At which strain along [1-100] under uniaxial stress does the phonon-limited hole mobility at 300 K along the stress of BN (P6_3/mmc) come to 101 cm²/(V s), within 1 cm²/(V s)? This was determined from r2SCAN+rVV10 calculations performed in VASP. Mobilities combine HSE06 bands (VASP) with GGA electron–phonon couplings (Quantum ESPRESSO). Runs are available at 0, +1.2, +2.4 and +3.6 % and at no other settings.

An initial calculation at 0 % returned 116 cm²/(V s). An extreme setting was used for the first run, and its value exceeded the target. The remaining candidates therefore all lay to one side of it. Moving to +1.2 % gave 105 cm²/(V s). The value moved towards the target without reaching it. A further calculation at +3.6 % returned 97 cm²/(V s). A straight line through the last two points reaches the target at about +2.4 %. The nearest available setting is +2.4 %, which gave 99 cm²/(V s). Although the target of 101 cm²/(V s) is bracketed by the results for +1.2 % and +2.4 %, two neighbouring settings, neither lies within the tolerance, so the search stops without a match. The closest result is 99 cm²/(V s), obtained with +2.4 %. Interpolating linearly, the target would be reached at roughly +2.0 %.